Searching crystals that contain vanadium for a wanted formation energy

We're looking through 11 crystals that contain vanadium for a formation energy of -2.69 eV/atom, with a tolerance of 0.07 eV/atom. The formation energy of each candidate is calculated with LDA in ABINIT as we go.

We can write down the mean nearest-neighbour distance for each candidate, since earlier calculations already give it:

\begin{tabular}{lrr}
\hline
candidate & structure & mean nearest-neighbour distance (Å) \\
\hline
VWSi & half-Heusler & 2.51 \\
V3Ge & Pm-3n & 2.40 \\
TiVC2 & P4/mmm & 2.08 \\
Ta2VN3 & P-6m2 & 2.13 \\
V3Si & Pm-3n & 2.37 \\
VC & rock salt & 2.04 \\
VC & WC type & 2.08 \\
MgVPO6 & Cm & 1.64 \\
VWN2 & P-6m2 & 2.09 \\
VC & P6\_3/mmc & 1.96 \\
TaV3 & Fm-3m & 2.61 \\
\hline
\end{tabular}

Because earlier results for crystals that contain vanadium show a larger mean nearest-neighbour distance mostly paired with a higher formation energy, the mean nearest-neighbour distance guides which candidate to try. Our first calculation is for TiVC2, which comes to -0.75 eV/atom. That is too high, so a crystal with a smaller mean nearest-neighbour distance comes next: MgVPO6, with a mean nearest-neighbour distance of 1.64 Å. It gives -2.66 eV/atom. That matches -2.69 eV/atom, so the search ends here after two runs.